We require the share of Mg replaced by Ti that brings the density of MgB2 (P6/mmm) to 2.70 g/cm³ (tolerance 0.10 g/cm³). Runs were made with UPET 0.3.1 at the PET-OMAD-S level. Calculations can only be run at the following settings: 0, 25, 50, 75 and 100 %.

A first calculation at 50 % yields 3.61 g/cm³.

That is too high. To establish the direction, a second run at 100 % was made, giving 4.59 g/cm³.

The last two runs, joined by a straight line, point to about 4 %. The run at 0 %, the nearest available, gives 2.68 g/cm³.

The result is within tolerance of the target of 2.70 g/cm³, and the search closes here.